Calculations with r2SCAN in the unnamed code were used to find the shear strain between [010] and [100] that brings the mean nearest-neighbour distance of Na2HfZnO4 (C2/m) to 2.1661 Å within 0.0005 Å. Calculations are available only at 0, +1.2, +2.4 and +3.6 %.

Starting at +1.2 %, the calculation gives 2.1692 Å. The result lies above the target. A second run at +2.4 %, needed to establish the direction, gives 2.1661 Å. This is within the tolerance, and the search ends after two runs.